An effective hole mass target and a screen of crystals of three elements

Which of these 10 crystals of three elements has an effective hole mass of 0.170 mₑ, give or take 0.030 mₑ? One candidate at a time, r2SCAN+D3(BJ) calculations in GPAW answer that. For the structures themselves, a prior relaxation with PBE+D3(BJ) was used.

Here is the minimum direct gap for each candidate, taken from earlier calculations:

| candidate | minimum direct gap (eV) |
|---|---|
| BiIO (P4/nmm) | 2.2 |
| CdSnO2 (P4mm) | 1.3 |
| HgPbS2 (R3m) | 1.4 |
| GaIn3Se4 (Pm) | 0.7 |
| CuAgCl2 (P-4m2) | 1.2 |
| CdHgI4 (P-4m2) | 1.9 |
| HgPbTe2 (R3m) | 0.8 |
| ZnSn3O4 (P4mm) | 1.9 |
| Sn2Se3S (P-3m1) | 1.2 |
| Ga2TeSe (P-6m2) | 0.6 |

Earlier results for crystals of three elements show that those with a larger minimum direct gap mostly have a larger effective hole mass, which helps guide the choice. For CdSnO2, the first candidate, the calculation gives 0.778 mₑ. Since the result is above the target, I picked GaIn3Se4, with a smaller minimum direct gap of 0.7 eV, and got 0.199 mₑ. This crystal matches 0.170 mₑ within tolerance, which ends the search.